## The pressure required for a target band gap of Al2AsP (Cm)

For Al2AsP (Cm), the pressure is sought at which the band gap comes to 1.252 eV within 0.006 eV. The runs use PBEsol in VASP 6.6.1. Calculations are available only at the following settings: 0, 1.5, 3 and 6 GPa.

The search begins at 0 GPa, with a result of 1.315 eV. Because the first setting lay at the limit of the range and the value came out too high, only one side is left to search. The run at 3 GPa gives 1.249 eV. The value falls inside the tolerance around the target, 1.252 eV, and the search ends. Between the runs, an interpolated value of exactly 1.252 eV lies at about 2.86 GPa.